At what pressure does the mean nearest-neighbour distance of Ag2PdPbO4 (I-4m2) come to 2.199 Å, within 0.001 Å? Calculations with MACE-MPA-0 in MACE answer this. Values exist only at 0, 1.5, 3 and 4.5 GPa, with no intermediate settings.

A first calculation at 1.5 GPa yields 2.209 Å. The result is too high, and because pressure usually brings the atoms closer together, the correction points toward 4.5 GPa. The run there gives 2.198 Å. The result matches the target of 2.199 Å within the tolerance, so the search ends after two runs.